### Screening crystals of three elements for a target mean nearest-neighbour distance

The goal is a mean nearest-neighbour distance of 2.299 Å, within 0.040 Å. We test 11 crystals of three elements one by one, using PBE in GPAW.

For each candidate, the known mean atomic mass is given below.

| candidate | structure | mean atomic mass (u) |
|---|---|---|
| Ge7Sn3C2 | Cm | 74.0 |
| Al2CdS4 | I-4 | 42.1 |
| ZnHgO2 | P3m1 | 74.5 |
| CdBi2S4 | I-42d | 94.1 |
| K2NaCl3 | P-3m1 | 34.6 |
| TaCoW | P3m1 | 141.2 |
| GeSiO3 | cubic perovskite | 29.7 |
| RbClO3 | R3m | 33.8 |
| Li2LaPb | Heusler | 90.0 |
| Rb4Au7Sn2 | R-3m | 150.6 |
| CaMgF4 | Pmn2_1 | 23.4 |

In earlier results for crystals of three elements, a larger mean nearest-neighbour distance mostly comes with a higher mean atomic mass. Candidates are chosen with this in mind.

1. First, CdBi2S4: the mean nearest-neighbour distance is 2.627 Å.
2. This is too high, so a crystal with a lower mean atomic mass is next: Ge7Sn3C2, with 74.0 u. It gives 2.313 Å.

It meets the target within the tolerance. The search ends after two runs.